Among 14 crystals of two elements, we look for one with a maximum zone-centre phonon frequency without LO shift of 515.44 cm⁻¹ within 10.00 cm⁻¹. HISS calculations in the unnamed code handle one candidate after the other.

Each candidate already has a volume per atom from earlier calculations. The table collects these values.

| candidate | structure | volume per atom (Å³) |
|---|---|---|
| MoP | P6_3/mmc | 13.94 |
| BN | zinc blende | 5.75 |
| Zr3In | I4/mmm | 22.65 |
| Pt3Re | I4/mmm | 14.60 |
| Nb2V | I4/mmm | 16.32 |
| MnN | zinc blende | 9.74 |
| MnO | wurtzite | 13.61 |
| ZrN | rock salt | 11.81 |
| MgZr3 | I4/mmm | 22.72 |
| CuPd | CsCl type | 13.51 |
| TiSn | NiAs type | 21.89 |
| AgPt3 | Cu3Au type | 15.41 |
| Cu2Rh | CdI2 type | 12.57 |
| In2Pd | antifluorite | 21.63 |

Earlier results for crystals of two elements show that those with a larger volume per atom mostly have a lower maximum zone-centre phonon frequency without LO shift. This guides the choice among the candidates.

MgZr3 comes first and gives a maximum zone-centre phonon frequency without LO shift of 265.13 cm⁻¹. That is too low, so the next candidate has a smaller volume per atom: Nb2V, at 16.32 Å³. It gives 216.09 cm⁻¹. With Nb2V, the value moves away from the target, which shows that the volume per atom is not the only factor at work. Since the value is too low, we move to a smaller volume per atom and calculate MnN (9.74 Å³), which yields 561.35 cm⁻¹. From a straight line through the last two points, the target lies at a volume per atom near 10.61 Å³. The nearest remaining crystal, ZrN at 11.81 Å³, returns 522.16 cm⁻¹. This is the crystal the search looks for, so the search stops.